The aim is to find the biaxial strain in the (110) plane at which the density of MgZrOs2C4 (P4mm) reaches 9.31 g/cm³, to within 0.02 g/cm³. The density is calculated with CHGNet 0.3.0 in the chgnet package. Calculations are available only at the following settings: -2, -1, 0, +1 and +2 %.

At +2 %, the first run yields 9.08 g/cm³. Because stretching a crystal usually lowers its density, a value that is too low points the search towards 0 %, where the result is 9.24 g/cm³. Drawing a straight line through the last two results gives about -0.9 % for the target. The run is made at -1 %, the nearest available setting, and yields 9.32 g/cm³. This value is acceptable, being within the tolerance, and the search concludes with three runs in all.